How the share of Hf replaced by Al controls the Debye temperature of HfB2 (P6/mmm)

The question here is at which share of Hf replaced by Al the Debye temperature of HfB2 (P6/mmm) reaches 657 K, within 4 K, and we answer it with PET-OMAD-S calculations in UPET 0.3.1. What we have to work with is a fixed set of settings, namely 0, 25, 50 and 75 %.

The first run is at 50 %, and it comes out at 687 K. That is too high, and from a single run we can't tell which way to move, so the second run goes at 75 %. It gives 742 K.

The linear estimate from the last two runs is about 36 %. We take 25 %, as close as we can get, which gives 673 K. Since the last step went the right way without reaching the target, 0 % is next, and it gives 655 K. This lands close enough to 657 K, so we are done after four runs.